The biaxial strain in the (001) plane is sought at which the maximum zone-centre phonon frequency without LO shift of NaCaAsO4 (Pnma) comes to 825 cm⁻¹, within 2 cm⁻¹. The maximum zone-centre phonon frequency without LO shift is calculated with PBE in the unnamed plane-wave code. Given: calculations can be carried out at 0, +1.5, +3 and +4.5 % and at no intermediate or further setting.

Run 1 (0 %): 835 cm⁻¹. Since the first run already sat at an end of the range and came out too high, every remaining candidate lies on one side of it. Next: +3 %. Result: 820 cm⁻¹. By a straight line through the last two points, the target lies at about +2.0 %. Next run at +1.5 %, the nearest possible setting, gives 828 cm⁻¹. The target 825 cm⁻¹ falls between the results for +1.5 % and +3 %, which are adjacent settings. Both miss the tolerance. Closest: +1.5 %, at 828 cm⁻¹. A straight line between the two results crosses the target near +2.1 %.